A wanted Debye temperature among crystals of space group P3m1: search notes

Aim: find which of 11 crystals of space group P3m1 reaches a Debye temperature of 343.9 K, give or take 10.0 K. Method PBEsol, program VASP, one crystal at a time. The mean nearest-neighbour distance of every candidate is known from earlier calculations. I list them here.

| candidate | mean nearest-neighbour distance (Å) |
|---|---|
| In4SbAs2P | 2.63 |
| Ga4SbAs2P | 2.44 |
| ZnHg2Te2S | 2.57 |
| AlGaIn4N6 | 2.03 |
| Al4SbAs2P | 2.46 |
| BaAlGeH | 2.15 |
| SiPbC2 | 2.00 |
| Cd2TeS | 2.60 |
| CsTiTlH6 | 1.97 |
| Zn2TeS | 2.40 |
| Al4PN3 | 1.95 |

Among crystals of space group P3m1, a larger mean nearest-neighbour distance has mostly gone with a lower Debye temperature in earlier results, so I let the mean nearest-neighbour distance guide my choice.

I begin with ZnHg2Te2S and get 163.7 K. The result is too low. Next is BaAlGeH, with a mean nearest-neighbour distance of 2.15 Å, which is smaller. It gives 346.4 K. It matches 343.9 K within the tolerance, so this is the crystal I wanted.